Among 11 crystals that contain nitrogen, we look for one whose density equals 6.33 g/cm³ within 0.30 g/cm³. VASP calculates the density at the AM05 level for one candidate at a time.

The mean atomic mass is known beforehand for each candidate:

```
candidate     structure  mean atomic mass (u)
GaAl3N4           P-43m                    26
GaN            wurtzite                    42
MoN           NiAs type                    55
AlGa4N5           I-4m2                    38
InTlN2               Cm                    87
Nb4MoC2N3         P-6m2                    53
B2PN                R3m                    17
Hf2NbN3           P-3m1                    82
InAlN2            P-4m2                    42
TaCrN2           P4/mmm                    65
Li2TaNbN2Cl2      P-6m2                    48
```

Earlier results show a trend within crystals that contain nitrogen. A higher mean atomic mass mostly comes with a higher density, which points to the next candidate.

We start with TaCrN2, which gives 11.24 g/cm³. To bring the value down, we pick a crystal with a lower mean atomic mass, GaAl3N4 at 26 u. It gives 4.01 g/cm³. Fitting a straight line to the last two points gives a mean atomic mass of roughly 39 u. Of the remaining crystals, AlGa4N5 comes closest at 38 u. It yields 5.59 g/cm³. The value undershoots, so we select GaN, whose mean atomic mass of 42 u is higher. This gives 6.13 g/cm³. This crystal satisfies the target of 6.33 g/cm³ within the tolerance, and the search closes after four runs.